### Screening crystals of four elements for a target band gap

Among 10 crystals of four elements, a crystal is sought whose band gap equals 1.8 eV to within 0.1 eV. Candidates are calculated one after the other with r2SCAN in GPAW.

Values of the formation energy, known from earlier calculations, are tabulated below for all candidates.

```
candidate              formation energy (eV/atom)
ZnSnSbAs (I2_12_12_1)                       -0.17
Mg3Zn2Cd3Se8 (Pm)                           -1.03
SrSn2PbO6 (Fm-3m)                           -2.01
AgBi3As2Te2 (P-4m2)                          0.10
Al2GaBAs4 (Pmm2)                            -0.31
SrHfFe2O6 (R3)                              -2.57
ScAl2InN4 (P2/m)                            -1.11
MgPb2TeSe2 (Immm)                           -0.79
Al2CuAgTe4 (I-42m)                          -0.42
Hg8Te6SeS (Pmm2)                            -0.23
```

In earlier results for crystals of four elements, the formation energy and the band gap mostly move in opposite directions: a higher formation energy goes with a smaller band gap. This is used to select candidates. The search begins with ScAl2InN4, which gives 2.3 eV. The result lies above the target. Moving to a higher formation energy, the next candidate is MgPb2TeSe2, at -0.79 eV/atom, and it gives 0.5 eV. A straight line through the last two results puts the target at a formation energy of about -1.02 eV/atom. Of those left, Mg3Zn2Cd3Se8 comes nearest (-1.03 eV/atom), and it gives 1.8 eV. The search is complete, since this crystal meets the target, 1.8 eV.